### Picking a crystal from crystals that contain ruthenium by its formation energy

Among 13 crystals that contain ruthenium, we look for one with a formation energy of −0.692 eV/atom, to within 0.070 eV/atom. Calculations use LDA in SIESTA 5.4.2, one candidate per run. We start from the volume per atom of each candidate, known from earlier calculations:

```
candidate,structure,volume per atom (Å³)
Ni2RuGe6,P-3m1,15.51
TiRuCN,R3m,9.69
Co2RuSi6,Immm,13.09
Nb2AgRu3,R-3m,15.42
Ru3Si2,P-3m1,13.55
CoRu2Mo,P-6m2,12.96
Ni2PdRuSi4,Pm,12.59
Hf2TiRuN4,Pmmm,10.35
Ti2CuRu,P2_1/m,13.94
Ga2Ru,P4/mmm,16.28
AlCuRu2,I-4m2,12.77
PdRuGe2,P2_1,14.25
Ru3WO8,Pmmm,10.37
```

For crystals that contain ruthenium, earlier results show that the formation energy is mostly higher where the volume per atom is larger. We let this guide the search.

Candidate one: PdRuGe2. Result: −0.335 eV/atom.

That result is too high, so a crystal with a smaller volume per atom comes next: Co2RuSi6, whose volume per atom is 13.09 Å³. It gives −0.494 eV/atom.

The last value is too high. A smaller volume per atom points to Ni2PdRuSi4, at 12.59 Å³, which gives −0.627 eV/atom.

The value is within the tolerance, so the search ends with this crystal after three runs.